The biaxial strain in the (010) plane that brings the volume per atom of ZrTi3O8 (C222) to 12.049 Å³ ± 0.020 Å³ is sought, using rigid-ion Morse in LAMMPS. The available settings are limited to -1.5, 0, +1.5 and +3 %. No other values can be run.

A first calculation at 0 % yields 12.146 Å³. The current value is too high, and stretching a crystal usually gives it more volume. The search therefore moves to -1.5 %. The result there is 12.047 Å³. The target is met within the tolerance, which ends the search. Exactly 12.049 Å³ corresponds to roughly -1.47 %, by interpolation between the runs.